The task is to find, among 13 crystals that contain gallium, a crystal whose band gap is 1.30 eV to within 0.05 eV. Candidates are computed one by one with PBEsol+D3(BJ) in GPAW. The geometries used here come from an earlier relaxation with r2SCAN. We already have the mean atomic mass for all candidates. These values are listed here.

```
candidate           mean atomic mass (u)
GaIn5SbAs5 (Cm)                     95.0
GaAlAs2 (I-42d)                     61.6
Ga2AsN (Pmn2_1)                     57.1
AlGa2In2P5 (I-4m2)                  55.1
Al2Ga2InSb5 (Cm)                    91.7
AlGa2InSb4 (Amm2)                   96.0
Al2Ga4Sb3N3 (Cm)                    61.7
ZnGaAsS (R3m)                       60.5
Ga6As5P (P3m1)                      68.7
Al4GaSb5 (Imm2)                     78.6
Ga3InP4 (P-43m)                     56.0
Ga2In2Sb3As (Pmm2)                 101.2
GaHgSbS (R3m)                      106.0
```

Earlier results for crystals that contain gallium show that those with a higher mean atomic mass mostly have a smaller band gap. This guides the choice of the next candidate.

Our first choice is Ga6As5P. Its band gap is 0.61 eV. The value is below the target, so we turn to a crystal with a lower mean atomic mass. For AlGa2In2P5, at 55.1 u, the result is 1.30 eV. The search is therefore over: this crystal meets the requirement.